### Biaxial strain in the (111) plane needed to reach a target mean nearest-neighbour distance in FeSi (P2_13)

At which biaxial strain in the (111) plane does the mean nearest-neighbour distance of FeSi (P2_13) reach 2.274 Å, within 0.001 Å? This is answered here by calculations with PBE in VASP. The runs were limited to -0.5, 0, +0.5 and +1 %, and any answer has to be chosen from among these settings.

A first calculation at 0 % yields 2.277 Å.

The value so far is too high. Since stretching a crystal usually moves its atoms apart, the next setting to try is −0.5 %, which gives 2.273 Å.

Since this lies within the tolerance, the search is finished.

For reference, interpolating between the runs gives about −0.375 % as the setting for exactly 2.274 Å.